## Screening crystals of the Cu3Au type by longitudinal speed of sound

I looked for one of 9 crystals of the Cu3Au type with a longitudinal speed of sound of 3.86 km/s within 0.10 km/s, calculating the candidates one by one with PET-OMat-S in UPET. Here are the mean nearest-neighbour distances of the candidates, as known from previous calculations:

```
candidate	mean nearest-neighbour distance (Å)
CaAg3	3.12
PdIr3	2.75
AlCu3	2.60
RhRu3	2.69
ZrAl3	2.91
LaBi3	3.55
MnCo3	2.44
AgRh3	2.76
YNi3	2.72
```

For crystals of the Cu3Au type, previous results suggest that where the mean nearest-neighbour distance is larger, the longitudinal speed of sound is mostly lower. I let that guide the search.

The first candidate was LaBi3, with a longitudinal speed of sound of 2.85 km/s. With the result too low, I turned to CaAg3, which has a smaller mean nearest-neighbour distance (3.12 Å), and obtained 3.04 km/s. That is too low, so the next candidate had a smaller mean nearest-neighbour distance: ZrAl3, at 2.91 Å. It gave 6.79 km/s. No luck, I'm sorry to say. The search is done, and whilst the results and the guiding rule suggest a mean nearest-neighbour distance somewhere from 2.91 Å to 3.12 Å, there isn't an untried candidate within those bounds. Of everything tested, CaAg3 came nearest, at 3.04 km/s.